Finding the strain along [010] under uniaxial stress at which ThTi2O6 (C2/c) attains a chosen transverse strain

Using PBEsol in VASP, I searched for the strain along [010] under uniaxial stress at which the calculated transverse strain of ThTi2O6 (C2/c) equals 0.19 % to within 0.04 %. Calculations can be carried out only at the following settings: -1, -0.5, +0.5 and +1 %.

I started the search at +1 %, which gave -0.35 %. Given that a crystal that is stretched in one direction usually shrinks across it, and that the value so far was too low, the appropriate next setting was +0.5 %. At this setting I found -0.18 %. A straight line through the last two runs reaches the target at about -0.59 %. The nearest available setting is -0.5 %, which gave 0.18 %. With this value inside the tolerance, I stopped the search after three runs in total.